Our goal is a lattice parameter c of 37.839 Å for MgZn4O5 (R3m), within 0.080 Å, and the setting we can change is the pressure. We find it by running PBEsol calculations in VASP. It helps to know from the start that runs are possible only at 0, 5, 10 and 20 GPa and at no setting in between.

To start, we run the calculation at 0 GPa. It gives 39.393 Å. The value so far is too high. We know that pressure usually shortens the lattice parameters, so the next setting should lie on the side this points to. We try 5 GPa, which gives 38.945 Å. If we draw a straight line through the last two results, it meets the target at roughly 17.3 GPa. We take the closest available setting, 20 GPa, and get 37.885 Å. That result lies within the tolerance, and we can stop here. The search took three runs.